# Finding the share of S replaced by Se that gives Sb2S3 (single layer) a set mean nearest-neighbour distance

Using PET-OMAD-S in UPET, we searched for the share of S replaced by Se giving a mean nearest-neighbour distance of 2.63 Å for Sb2S3 (single layer), to within 0.01 Å. The available runs covered 0, 16.7, 50, 83.3 and 100 % and no other settings.

The search began at 16.7 %, with a result of 2.51 Å.

As the value was too low and the direction unclear, we made a second run at 0 %. The result was 2.49 Å.

The previous step led away from the target, so 50 % came next. It gave 2.56 Å.

From a straight line through the last two points, the target lay at about 100 %. The run at 100 %, the nearest setting, gave 2.63 Å.

This met the target of 2.63 Å within the tolerance after four runs in total.

The runs are listed below in the order in which they were done.

```
share replaced (%)  mean nearest-neighbour distance (Å)
16.7                                               2.51
0                                                  2.49
50                                                 2.56
100                                                2.63
```